The aim is to find, among 13 crystals of four elements, a crystal whose volume per atom is 12.8 Å³, to within 0.3 Å³. Candidates are calculated one after the other using PBE+U in VASP.

To guide the choice, the mean atomic mass is known for all candidates:

| candidate | mean atomic mass (u) |
|---|---|
| MnAg2SiO5 (P4/nmm) | 42 |
| SrVBO4 (Ccc2) | 30 |
| VAg2OF5 (P3_1) | 42 |
| Sr3NiBiO6 (C2/c) | 57 |
| Ba2GdBiO6 (Fm-3m) | 74 |
| Na2Li3NiF8 (C2/m) | 20 |
| NaMnSiO4 (Pnma) | 24 |
| RbLi2CrO3 (Cmcm) | 28 |
| RbNiBiF6 (Imma) | 52 |
| Rb2KMn2F7 (I4/mmm) | 38 |
| Cs2SrCo2F8 (R-3m) | 48 |
| KLi2FeO3 (Cmcm) | 22 |
| RbCrSbO4 (R-3) | 46 |

The choice here is guided by earlier results for crystals of four elements, where a higher mean atomic mass has mostly come with a larger volume per atom.

Starting with Sr3NiBiO6, the calculation gives 15.8 Å³. That is too high, so the next candidate has a lower mean atomic mass: MnAg2SiO5, with 42 u. It gives 12.7 Å³. So this is the crystal in question, and the search stops after two runs.